Finding the biaxial strain in the (0001) plane that gives La2O3 (P-3m1) a chosen in-plane stress

The question is at which biaxial strain in the (0001) plane the in-plane stress of La2O3 (P-3m1) reaches 3.729 GPa, within 0.400 GPa. Calculations with PBEsol in VASP answer it. The calculations cover only the settings -1.6, -0.8, +0.8 and +1.6 %.

The first setting is +0.8 %. It gives 1.818 GPa.

The result so far is too low. Since more stretching needs more tensile stress, the next setting is +1.6 %. It gives 3.504 GPa. With this, the target is reached. Two runs were needed in total.